Locating a crystal with a set minimum optical phonon frequency among crystals that contain aluminium

Among 13 crystals that contain aluminium, one with a minimum optical phonon frequency of 245.0 cm⁻¹ (tolerance 8.0 cm⁻¹) is sought. Candidates are calculated one by one using LDA in SIESTA. Earlier calculations give the following values of bulk modulus for the candidates.

| candidate | structure | bulk modulus (GPa) |
|---|---|---|
| InAlSb2 | P3m1 | 52 |
| AlTlSb2 | P-4m2 | 47 |
| LiAlS2 | P3m1 | 49 |
| Al2GaSb2As | P3m1 | 61 |
| AlN | wurtzite | 208 |
| Al2CuAsTe2 | I-4m2 | 68 |
| Al2Pt | antifluorite | 134 |
| Al2SeS | R3m | 36 |
| Al4Se3S | P3m1 | 34 |
| TaAl3 | I4/mmm | 146 |
| Sr2VAlO6 | Fm-3m | 198 |
| Al2PN | R3m | 117 |
| Hf3AlC | Pm-3m | 169 |

Guiding rule, from earlier results for crystals that contain aluminium: the bulk modulus and the minimum optical phonon frequency mostly rise together, so a higher bulk modulus points to a higher minimum optical phonon frequency.

The first candidate is AlTlSb2. Its minimum optical phonon frequency comes out as 35.6 cm⁻¹. Below target. The next candidate, AlN, has a higher bulk modulus of 208 GPa and returns 238.9 cm⁻¹. The search ends here with this crystal. Total: two runs.